Of 10 crystals of space group P4mm, one is sought whose formation energy is -2.3698 eV/atom, within 0.0800 eV/atom. Runs use vdW-DF-C09 in SIESTA 5.4.2, one candidate after another. Earlier calculations give the mean nearest-neighbour distance of each candidate, as listed below.

```
candidate  mean nearest-neighbour distance (Å)
ZnSn5O6                                  2.195
Cu2GeSnO4                                2.001
MgTiO3                                   1.891
CdSn5O6                                  2.240
W3MoO12                                  1.827
MgTiS3                                   2.335
ZrNbPb2O6                                2.188
MgSnO2                                   2.068
MgTiSe3                                  2.467
Ba2ZrTiO6                                2.142
```

Among crystals of space group P4mm, a larger mean nearest-neighbour distance has mostly gone with a higher formation energy in earlier results. The search uses this as a guide, within crystals of space group P4mm.

1. First candidate: ZnSn5O6. It gives -1.4663 eV/atom.
2. Since the value is too high, Cu2GeSnO4 is chosen for its smaller mean nearest-neighbour distance of 2.001 Å. Its result is -0.9798 eV/atom.
3. This breaks the rule of thumb, as Cu2GeSnO4 lies further from the target. Mean nearest-neighbour distance is not everything, so the search carries on. Since the value is too high, W3MoO12 is chosen for its smaller mean nearest-neighbour distance of 1.827 Å. Its result is -2.3226 eV/atom.

This is the crystal that was looked for, so the search ends here.